This section searches 13 crystals that contain lutetium for one with a band gap of 3.66 eV, within 0.20 eV, calculating one candidate at a time with PBE in Quantum ESPRESSO.

For each candidate, earlier calculations provide the formation energy:

```json
[
  {"candidate": "LuFeBiO (P4/nmm)", "formation energy (eV/atom)": -1.50},
  {"candidate": "LuAl2BiO6 (P4/mmm)", "formation energy (eV/atom)": -2.53},
  {"candidate": "LuScO3 (R-3c)", "formation energy (eV/atom)": -3.38},
  {"candidate": "LuYV2O8 (I-4m2)", "formation energy (eV/atom)": -3.05},
  {"candidate": "LuScAl2O6 (R3)", "formation energy (eV/atom)": -3.23},
  {"candidate": "LuTiB2O6 (R-3)", "formation energy (eV/atom)": -2.85},
  {"candidate": "LuScSe3 (R-3c)", "formation energy (eV/atom)": -1.51},
  {"candidate": "Lu2TaNbSi4O16 (P-4m2)", "formation energy (eV/atom)": -2.94},
  {"candidate": "KLuSn2O6 (Amm2)", "formation energy (eV/atom)": -1.96},
  {"candidate": "LuVO4 (I4_1/a)", "formation energy (eV/atom)": -3.01},
  {"candidate": "LuInN2 (P4/mmm)", "formation energy (eV/atom)": -0.78},
  {"candidate": "Lu2TaNbO8 (P2)", "formation energy (eV/atom)": -3.23},
  {"candidate": "La2LuAl3O9 (Cmmm)", "formation energy (eV/atom)": -3.21}
]
```

Since earlier results for crystals that contain lutetium show a smaller band gap mostly where the formation energy is higher, the candidates are chosen with this in mind.

Starting with La2LuAl3O9, the calculation gives 3.37 eV.

Since the result is too low, the next candidate has a lower formation energy. LuScO3, with −3.38 eV/atom, gives 3.47 eV.

Since the result falls within the tolerance of the target, this crystal is the answer and the search ends.